The aim is to find, among 12 crystals of space group R3m, a crystal with an elastic constant C33 of 58.32 GPa, allowing 10.00 GPa. Calculations with PET-OMat-S in UPET 0.3.1 are done for one candidate after another.

The mean nearest-neighbour distance of every candidate is already known from earlier calculations and is collected below.

| candidate | mean nearest-neighbour distance (Å) |
|---|---|
| Al3Ga2Sb3As2 | 2.58 |
| Ga2In5As3P4 | 2.55 |
| CrInFeO4 | 2.04 |
| HfCrCN | 2.16 |
| CaHfPN | 2.45 |
| FeAgSeO | 2.39 |
| Co2NiIrSi8 | 2.32 |
| Al2SbAs | 2.54 |
| In5AsP4 | 2.59 |
| GeSnC3 | 1.83 |
| GaIn2AuSb4 | 2.74 |
| ScTaPd2Ge2 | 2.60 |

For crystals of space group R3m, earlier results indicate that the elastic constant C33 is mostly lower where the mean nearest-neighbour distance is larger. This relation helps in choosing which candidate to try.

The first candidate is Co2NiIrSi8, and its elastic constant C33 comes out as 226.31 GPa. This is too high, so a crystal with a larger mean nearest-neighbour distance is chosen next: GaIn2AuSb4, with a mean nearest-neighbour distance of 2.74 Å. It gives 63.50 GPa. Since this result falls within the tolerance, this is the crystal that was sought, found after two runs.